Finding the share of Ge replaced by Si at which LiAlGe (half-Heusler) reaches a target longitudinal speed of sound

We seek the share of Ge replaced by Si at which the longitudinal speed of sound of LiAlGe (half-Heusler) reaches 7.43 km/s within 0.10 km/s, using calculations with PET-OMAD-S in UPET. The accessible settings are limited to 0, 25, 50, 75 and 100 %.

A first run at 0 % gives 5.90 km/s.
The value from the first run, made at an extreme setting, is below the target. The search therefore moves to the settings on one side, starting with 50 %, which gives 6.80 km/s.
A straight line through the last two runs reaches the target at about 85 %. The nearest available setting, 75 %, gives 7.41 km/s.
This meets the target within tolerance, which ends the search.